The aim of this search is the biaxial strain in the (0001) plane that brings the mean nearest-neighbour distance of Ti (hcp) to 2.9281 Å within 0.0040 Å. All runs use GFN1-xTB in tblite. I have set up calculations at -2.4, -1.6, -0.8 and 0 % only. Settings between these values are not possible.

At 0 % I get 2.9544 Å. The value so far was too high. Since stretching a crystal usually moves its atoms apart, I moved to −1.6 %, on the side this points to, and obtained 2.9071 Å. From a straight line through the two most recent points, the target should be near −0.89 %. Running at −0.8 %, the closest available setting, gives 2.9308 Å. With that, the target of 2.9281 Å is met within the tolerance, after three runs in total.